Which of 14 films with (11-20) faces has an ionisation energy of 4.830 eV, within 0.100 eV? The ionisation energy is calculated with r2SCAN in VASP, one candidate at a time.

From earlier calculations, the band gap is already known for each candidate:

```
candidate         crystal structure    film  band gap (eV)
ZnBeCdSe3(11-20)               P3m1   7.9 Å           2.44
Al3Ga2As5(11-20)                R3m   4.0 Å           2.13
SiGe2C(11-20)                  P3m1   7.1 Å           0.28
SnPbTeSe(11-20)                 R3m   4.4 Å           1.36
SrGaSiH(11-20)                 P3m1   8.4 Å           0.71
NaTaN2(11-20)                  R-3m   7.8 Å           1.14
LuGaO3(11-20)                   R3c  10.8 Å           3.35
Li2HCl(11-20)                  R-3m  11.6 Å           4.25
KNO3(11-20)                     R3m   5.5 Å           3.88
Y2ScAlO6(11-20)               P-6m2   7.1 Å           3.69
KInS2(11-20)                   R-3m   7.8 Å           2.96
ScCuTe2(11-20)                 P3m1   8.5 Å           1.20
Rb2PdC2(11-20)                P-3m1   5.3 Å           1.00
Hg2SeS(11-20)                  P3m1  10.6 Å           0.81
```

For films with (11-20) faces, the band gap and the ionisation energy mostly rise together in earlier results, with a larger band gap going with a higher ionisation energy. The choice below follows this. As a first candidate, Al3Ga2As5(11-20) gives 5.749 eV. With the value above the target, ScCuTe2(11-20) is chosen for its smaller band gap of 1.20 eV. It yields 5.080 eV. The last two results, joined by a straight line, point to a band gap of about 0.85 eV. Of those left, Hg2SeS(11-20) with 0.81 eV is nearest. It yields 5.721 eV. Contrary to the rule of thumb, the result for Hg2SeS(11-20) lies further from the target, which shows that band gap is not all that matters. We carry on. With the value above the target, SiGe2C(11-20) is chosen for its smaller band gap of 0.28 eV. It yields 4.821 eV. Since the result lies within the tolerance, the search is over and this crystal is the one sought.